Using r2SCAN in GPAW, we calculate the density of 11 crystals that contain antimony one at a time until one reaches 4.37 g/cm³, within 0.10 g/cm³. Below we list the mean atomic mass of the candidates, known beforehand.

| candidate | mean atomic mass (u) |
|---|---|
| Al2Ga2SbAs2P (Amm2) | 62 |
| In3SbAs2 (I-4m2) | 103 |
| AlGa3SbP3 (R3m) | 56 |
| Li3Sb (Fm-3m) | 36 |
| Hg3Sb2P4 (P-43m) | 108 |
| In3Ag3SnSb (Pm) | 114 |
| GeBiSbTe4 (I-4m2) | 131 |
| SnBiSbTe4 (I-4m2) | 137 |
| In2CdGeSb4 (I-42m) | 113 |
| Ge2BiSb3Te8 (Cm) | 124 |
| Ga4SbAs3 (P3m1) | 78 |

The choice follows a trend seen in earlier results for crystals that contain antimony. Those with a higher mean atomic mass mostly have a higher density.

For In3SbAs2, our first candidate, the density is 5.59 g/cm³.

We need a lower value, so we choose Ga4SbAs3, with a lower mean atomic mass of 78 u. Its result is 5.34 g/cm³.

The value is too high. Next comes Al2Ga2SbAs2P, whose mean atomic mass of 62 u is lower, and it gives 4.33 g/cm³.

That value matches the target, 4.37 g/cm³, and the search ends after three runs.